Finding a target minimum direct gap among crystals that contain tin

The question was which of 11 crystals that contain tin had a minimum direct gap of 2.25 eV, within 0.10 eV. It was answered by SCAN calculations in VASP 6.6.1, one candidate after another. The structures used here had first been relaxed with r2SCAN.

The following table lists the mean atomic mass of each candidate, which was known before any calculation.

```
candidate   structure  mean atomic mass (u)
Si3Ge12Sn          Pm                 67.16
Ba2Sn3PbO9     P4/mmm                 65.47
Sr2TiSnO6        I4/m                 43.78
Sr3Hf2SnO9     P4/mmm                 58.84
K2SnCl6        P4/mnc                 45.51
Ba2TiSnO6      P4/mmm                 53.72
Ba2SnPbO6        I4/m                 69.66
Sn2Pb3Se4S         Cm                120.70
CdSnO3             Cm                 55.82
ZnSnO2       I4_1/amd                 54.02
Sn2OF5           C2/m                 43.55
```

Candidates were chosen using a trend seen in earlier results for crystals that contain tin, where a higher mean atomic mass mostly came with a smaller minimum direct gap.

First, Ba2TiSnO6 was calculated, giving 3.26 eV. Being too high, this pointed to a crystal with a higher mean atomic mass. The choice was Si3Ge12Sn, with 67.16 u, and it gave 0.16 eV. A straight line through the last two results put the target at a mean atomic mass of about 58.10 u. Of the crystals left, Sr3Hf2SnO9 came nearest (58.84 u), and it gave 4.04 eV. The straight line through the two latest results met the target at a mean atomic mass of about 62.68 u, and Ba2Sn3PbO9, at 65.47 u, was the nearest candidate left. It gave 2.28 eV. After four runs, Ba2Sn3PbO9 gave 2.28 eV, which met the target.